### Finding the strain along [001] under uniaxial stress that gives CaF2 (fluorite) a target uniaxial stress

The goal is the strain along [001] under uniaxial stress that brings the uniaxial stress of CaF2 (fluorite) to 1.32 GPa, within 0.10 GPa. We calculate with PBE in VASP. A run is possible at -1, -0.5, +0.5 and +1 %, and at no setting in between or beyond.

We start at −0.5 % and obtain −0.69 GPa.
The value so far is too low. Since more stretching needs more tensile stress, the search moves to +0.5 %, which gives 0.68 GPa.
A linear estimate from the last two runs puts the target near +0.97 %. We run at +1 %, the closest setting available, and obtain 1.35 GPa.
This lies within the tolerance, so the search stops.